Finding the pressure that gives Ge (diamond) a target volume per atom

Which pressure brings the volume per atom of Ge (diamond) to 22.91 Å³, within 0.09 Å³? Calculations with PBE in GPAW 26.7.0 can answer this. Calculations can only be run at the following settings: 0, 1.5, 3, 4.5 and 6 GPa.

At 0 GPa, the calculation gives 23.98 Å³. Because pressure lowers the volume per atom, and the current value is too high, the appropriate next step is 1.5 GPa. The run there gives 23.41 Å³. A straight line through the last two runs reaches the target at about 2.8 GPa. The nearest available setting is 3 GPa, which gave 22.93 Å³. This meets the target within the tolerance. The search is complete after three runs.